Task: among 12 films that contain silicon, find one with a work function of 3.88 eV, within 0.03 eV. Each candidate is calculated separately with PBE in Quantum ESPRESSO.

For each candidate, the mean nearest-neighbour distance was obtained in earlier calculations. The values are collected here.

| candidate | crystal structure | film | mean nearest-neighbour distance (Å) |
|---|---|---|---|
| CoRuSi2(100) | P2_1 | 9.2 Å | 2.32 |
| Ti2PdPtSi2(100) | Pmn2_1 | 7.6 Å | 2.47 |
| CoAuSi2(100) | Pmn2_1 | 3.5 Å | 2.24 |
| CoCuSiGe(010) | Pmn2_1 | 16.9 Å | 2.34 |
| TiSi(100) | Cmmm | 10.9 Å | 2.62 |
| LaPd2Si2(100) | I4/mmm | 4.3 Å | 2.53 |
| Ta3Si4Ge2(001) | C2 | 20.0 Å | 2.60 |
| MoSiGe(110) | I4mm | 7.0 Å | 2.57 |
| ZrTiSi4(010) | Amm2 | 7.2 Å | 2.50 |
| Pt2Si3(0001) | P6_3/mmc | 18.1 Å | 2.46 |
| FeSi2(111) | fluorite | 6.2 Å | 2.29 |
| Ni2SiGe(001) | P2_1/m | 11.5 Å | 2.31 |

For films that contain silicon, the mean nearest-neighbour distance and the work function mostly move in opposite directions in earlier results, with a larger mean nearest-neighbour distance going with a smaller work function. The choice below follows this. The first candidate is Pt2Si3(0001), with a work function of 4.32 eV. Too high. A larger mean nearest-neighbour distance is needed, so TiSi(100) (2.62 Å) is next, giving 3.87 eV. This crystal matches the target of 3.88 eV within the tolerance, so it is the one we were looking for.